# Screening crystals of space group R3 that contain tin for a specified mean nearest-neighbour distance

For 12 crystals of space group R3 that contain tin, the aim was to find one with a mean nearest-neighbour distance of 2.67 Å, within 0.03 Å. The mean nearest-neighbour distance was obtained one candidate at a time, with r2SCAN in VASP 6.6.1. The following table lists the mean atomic mass of each candidate, as already known:

```
candidate,mean atomic mass (u)
CuAuSn2,124.5
Si7Sn,39.4
RbKSn8P6O24,41.1
MgCdSn2O6,47.0
InAu4Sn,170.2
Li2WSnO6,41.2
Si5Sn3,62.1
Sc2SnPbO6,51.2
Si5Ge2SnC4,37.7
Li2SnTeO6,35.6
ZnCdSn2O6,51.1
SnAsPS6,46.3
```

In the search, use was made of earlier results for crystals of space group R3 that contain tin, which show that a larger mean nearest-neighbour distance is mostly found together with a higher mean atomic mass.

The search was started with MgCdSn2O6, which gave 2.07 Å.

To bring the result up, CuAuSn2 was taken next, as its mean atomic mass of 124.5 u is higher. It gave 2.65 Å.

This crystal is therefore the one that was looked for, and the search was ended there.